I search for the share of Ge replaced by Si that gives AlGaGeO5 (Pc) a formation energy of -2.32 eV/atom, within 0.02 eV/atom. The runs use PBE in the unnamed code. I can run the calculations at 0, 25, 50, 75 and 100 % and at no other settings.

The first result, at 75 %, is -2.43 eV/atom.

The value lies below the target. To find the direction, I add a run at 25 %, which gives -2.22 eV/atom.

The linear estimate from the last two runs puts the target at about 49 %. At 50 %, the closest setting I can use, the value is -2.32 eV/atom.

This meets the target -2.32 eV/atom within the tolerance, so no further runs are needed.